Searching among crystals that contain zirconium for a crystal with a target density of states near the Fermi level

Which of 14 crystals that contain zirconium has a density of states near the Fermi level of 0.35 states/eV per atom, within 0.05 states/eV per atom? The density of states near the Fermi level is calculated for one candidate at a time with WC in Elk. Structural relaxation was not part of these runs. It had been done before, with PBE. The following table lists the candidates with their mean atomic mass, which is known beforehand.

```
candidate  structure  mean atomic mass (u)
ZrCd          P4/nmm                101.82
ZrTiSi2         Pmmm                 48.82
ZrN        rock salt                 52.62
ZrC        rock salt                 51.62
ZrTaC2        P4/mmm                 74.05
Cs2BaZrS4      P-3m1                 77.83
ZrNi6Mo         Pmm2                 67.42
ZrHf         WC type                134.86
ZrHf       CsCl type                134.86
ZrPd6Mo         Pmm2                103.21
ZrTaSi2         Pmmm                 82.09
ZrRu       CsCl type                 96.15
ZrHf            R-3m                134.86
ZrHf3Si4          Pm                 92.38
```

In earlier results for crystals that contain zirconium, those with a higher mean atomic mass mostly also had a higher density of states near the Fermi level. This trend is used to decide which candidate to try next.

Starting with ZrHf (WC type), the calculated density of states near the Fermi level is 0.93 states/eV per atom. The value is too high, so the search turns to a lower mean atomic mass: ZrRu, at 96.15 u, gives 0.32 states/eV per atom. This value satisfies the tolerance, and the search among the crystals stops with this one.